We look for the share of Ge replaced by Sn that brings the effective electron mass of Ge3N4 (P6_3/m) to 0.150 mₑ (tolerance 0.005 mₑ), calculating with r2SCAN in the unnamed plane-wave code. The calculations can be run at 33.3, 66.7, 83.3 and 100 % and at no other settings.

The first run, at 100 %, gives 0.106 mₑ. 83.3 % is tried next and gives 0.130 mₑ. It was the only direction left, because the first run used an extreme setting and its value was too low.

A straight line through the two latest runs hits the target near 69 %, so the next run is at 66.7 %. It gives 0.150 mₑ. This is within the tolerance, so the search ends.

The following table gives every run from this page in the order it was made.

| share replaced (%) | electron mass (mₑ) |
|---|---|
| 100 | 0.106 |
| 83.3 | 0.130 |
| 66.7 | 0.150 |